Here we search among 16 crystals of space group P4/mmm for a crystal with a transverse speed of sound of 2.303 km/s, give or take 0.090 km/s. Each candidate is calculated separately with MACE-MPA-0 in MACE.

Earlier calculations have already provided the volume per atom for every candidate, as shown in the table below.

| candidate | volume per atom (Å³) |
|---|---|
| MnAl2Ag | 14.7 |
| Ni6PtSn | 12.6 |
| LuScAl2O6 | 9.7 |
| TiRu2Ge | 14.1 |
| NbWMo2 | 16.4 |
| Ba2GePbO6 | 14.5 |
| Sr2NbAlO6 | 12.5 |
| Co7Cu | 11.0 |
| KLaHf2O6 | 14.0 |
| MnFe5Co4 | 11.6 |
| BaSr2PbO | 30.1 |
| YPtSn2 | 22.3 |
| Fe5Co3Pt2 | 12.7 |
| Ta3GaRu2 | 16.4 |
| MnFeNiPt | 13.2 |
| ZrRu2W | 16.6 |

Earlier results for crystals of space group P4/mmm show that those with a larger volume per atom mostly have a lower transverse speed of sound, and we can use this to guide our choice. We begin with Ni6PtSn, whose transverse speed of sound comes out as 2.757 km/s. This is too high, so we next try a crystal with a larger volume per atom: Ta3GaRu2, whose volume per atom is 16.4 Å³. It gives 2.283 km/s. This crystal therefore meets the target of 2.303 km/s within the tolerance, and the search stops after two runs.